This run series determines the biaxial strain in the (0001) plane at which the density of PtSe2 (CdI2 type) reaches 9.793 g/cm³, within 0.007 g/cm³. Each run is an LDA calculation in SIESTA. Calculations are restricted to the settings 0, +0.75, +1.5 and +2.25 %.

Run one uses 0 %. It yields 9.876 g/cm³. The value so far is too high. Since stretching a crystal usually lowers its density, the next setting is taken from the side this points to. That setting is +1.5 %. It gives 9.809 g/cm³. The value approached the target but did not reach it. The setting is moved further, to +2.25 %. There the value is 9.774 g/cm³. The target of 9.793 g/cm³ lies between the results for +1.5 % and +2.25 %. These two settings are neighbours in the available range. Neither result is within the tolerance. The closest is +1.5 %, with 9.809 g/cm³. A straight line between the two results reaches the target at about +1.84 %.